Here the question is which of 10 crystals that contain caesium reaches a minimum direct gap of 5.9 eV within 0.1 eV, answered by calculating one candidate at a time with r2SCAN+D4 in VASP 6.6.1. The geometries used here come from an earlier relaxation with PBE.

The table that follows gives the mean atomic mass of each candidate, known in advance.

```
candidate           mean atomic mass (u)
Cs6Br4O (R-3c)                     103.0
Cs3Ag2Cl5 (P4/mmm)                  79.2
Cs3Na2Cl5 (P4/mmm)                  62.2
Cs3K2Cl5 (P4/mmm)                   65.4
CsMgCl3 (P6_3/mmc)                  52.7
Cs3Tl2Cl5 (P4/mmm)                  98.5
Cs6I4O (R-3c)                      120.1
Cs3Rb2Cl5 (P4/mmm)                  74.7
Cs6Cl4O (R-3c)                      86.8
CsAu (CsCl type)                   164.9
```

Since, for crystals that contain caesium, a higher mean atomic mass has mostly been found together with a smaller minimum direct gap, this trend served as a guide for the choice.

To begin, Cs6Cl4O is taken, giving a minimum direct gap of 2.3 eV. Below target. Next is CsMgCl3, chosen for its lower mean atomic mass (52.7 u), with the result 5.9 eV. Because this result lies within the tolerance, this crystal is the one sought, identified after two runs.